# Which thickness of a hydrogen-capped film with (110) faces gives SiGe (zinc blende) the electron affinity we want?

I want the electron affinity of SiGe (zinc blende) to come to 3.43 eV, within 0.04 eV, and I search for the thickness of a hydrogen-capped film with (110) faces that achieves this with r2SCAN calculations in VASP 6.6.1. You can choose among 4, 9.9, 15.9 and 21.8 Å, since these are the settings at which runs can be done.

I begin with 9.9 Å, which yields 3.32 eV.

I am below the target and do not yet know in which direction to go. At 21.8 Å I get 3.54 eV.

With the target between the results at 9.9 Å and 21.8 Å, I go to 15.9 Å next and obtain 3.45 eV.

This is within the tolerance of the target, so I stop here after three runs.